# A target mean nearest-neighbour distance among crystals that contain tungsten

Among 12 crystals that contain tungsten, I searched for one whose mean nearest-neighbour distance is 1.929 Å to within 0.030 Å. Each candidate was calculated separately with PET-OMAD-S in UPET 0.3.1.

For every candidate, the mean atomic mass was known beforehand. It is listed below.

| candidate | mean atomic mass (u) |
|---|---|
| WSnO4 (Pnna) | 61.1 |
| Nb2W (P-3m1) | 123.2 |
| ZnCdW2O8 (P2) | 56.1 |
| WN (rock salt) | 98.9 |
| Ti2Ta4WC7 (Cm) | 77.7 |
| ZrTa4WC6 (P3m1) | 89.2 |
| NbW2Mo (Imm2) | 139.1 |
| NbWCO (P3m1) | 76.2 |
| AlWN (P4/nmm) | 74.9 |
| TiWSeS (P3m1) | 85.7 |
| WMo2O9 (P-3m1) | 43.3 |
| W3Si4Ge2 (Cm) | 89.9 |

For crystals that contain tungsten, earlier results show that a higher mean atomic mass mostly goes with a larger mean nearest-neighbour distance, and I choose the next candidate on that basis.

I started with TiWSeS and obtained 2.454 Å. Since the value exceeds the target, I took WMo2O9, whose mean atomic mass is lower at 43.3 u. The result was 1.897 Å. From a straight line through the last two results, the target lies at a mean atomic mass of about 45.7 u. The run for ZnCdW2O8, the nearest remaining candidate at 56.1 u, gave 1.892 Å. The result for ZnCdW2O8 moved away from the target, against the rule of thumb, so mean atomic mass alone does not settle the matter. I continued the search. Since the value falls short of the target, I took WSnO4, whose mean atomic mass is higher at 61.1 u. The result was 1.908 Å. With this result inside the tolerance, I have found the crystal, after four runs.